A search over the shear strain between [1-100] and [11-20] for a chosen mean nearest-neighbour distance of Te (P3_221)

This search aims to find the shear strain between [1-100] and [11-20] at which Te (P3_221) attains a mean nearest-neighbour distance of 2.8973 Å, to within 0.0005 Å, using PBE+D3(BJ) calculations in GPAW 26.7.0. Runs were possible at 0, +2.25, +4.5 and +6.75 % and at no other settings, which limits the question to these points.

A first calculation at 0 % gives 2.9077 Å. With the first run at a limit of the range and its value too high, the search could move in one direction only. It turned next to +2.25 %, and the result was 2.9049 Å. Following a linear estimate of about +8.4 % from the last two runs, we take the closest available setting, +6.75 %, which gives 2.8972 Å. After three runs, the setting +6.75 % gives 2.8972 Å, which meets the target of 2.8973 Å.

For reference, the runs discussed so far are gathered below in the sequence in which they were performed.

| strain (%) | mean nearest-neighbour distance (Å) |
|---|---|
| 0 | 2.9077 |
| 2.25 | 2.9049 |
| 6.75 | 2.8972 |